This experiment determines, with PBEsol in VASP 6.6.1, the pressure at which Al2BAsN4 (Cm) has a lattice parameter b within 0.001 Å of 2.816 Å. The available settings are limited to 0, 2, 4 and 6 GPa, and each run uses one of these.

An initial run at 0 GPa returns 2.843 Å. At this stage the result is too high, and pressure usually shortens the lattice parameters. Setting 2 GPa is therefore run next. It gives 2.833 Å.

The last two runs, joined by a straight line, place the target at about 5.4 GPa. At 6 GPa, the nearest setting available, the result is 2.816 Å. The value is within the tolerance, which ends the search after three runs.